# A search of point defects in crystals that contain scandium for a given defect formation energy

Which of the 13 point defects in crystals that contain scandium has a defect formation energy of 4.415 eV? A result within 0.400 eV is accepted, and the defect formation energy is obtained for each candidate separately from r2SCAN calculations in VASP 6.6.1.

The table below lists the maximum shift of a host atom of the candidates, taken from earlier calculations.

```
candidate,crystal structure,defect,max. shift of a host atom (Å)
Sc4AlN5,C2/m,"N vacancy (next to 2 Al and 4 Sc), cell of 29 atoms",0.13
Sc3AlN4,P-43m,"N vacancy, cell of 31 atoms",0.11
LuScNi2Sb2,R3m,"Sc-on-Lu antisite, cell of 24 atoms",0.04
ScAl3,Cu3Au type,"N interstitial, cell of 33 atoms",0.13
Sc2SO2,P6_3/mmc,"S interstitial, cell of 31 atoms",0.98
ScAl2BiO6,R3,"Bi vacancy, cell of 39 atoms",0.20
Sc3Al3WO12,R3,"Al vacancy, cell of 37 atoms",0.87
MgScGaO4,R3m,"Sc vacancy, cell of 27 atoms",0.37
YScInN3,P3m1,"Y vacancy, cell of 23 atoms",0.15
ScCd3,P6_3/mmc,"Cd-on-Sc antisite, cell of 24 atoms",0.09
Sc3ZrN4,Pm-3m,"Zr vacancy, cell of 31 atoms",0.13
Sc5Si3,P6_3/mcm,"Sc vacancy (15-fold site), cell of 31 atoms",0.16
YScTa2O8,P2,"Li interstitial, cell of 25 atoms",0.12
```

Earlier results for point defects in crystals that contain scandium show that those with a larger maximum shift of a host atom mostly have a higher defect formation energy. This is used to guide the choice of the next candidate.

1. The first candidate chosen is the Zr vacancy in Sc3ZrN4. Its defect formation energy is calculated as 5.424 eV.
2. A value above the target calls for a crystal with a smaller maximum shift of a host atom. The choice falls on the Sc-on-Lu antisite in LuScNi2Sb2 (0.04 Å), which yields −0.077 eV.
3. If the last two results are joined by a straight line, the target corresponds to a maximum shift of a host atom of roughly 0.11 Å. Among those not yet calculated, the N vacancy in Sc3AlN4 (0.11 Å) is nearest, and the result is 4.403 eV.

The crystal sought has thus been found, after three runs.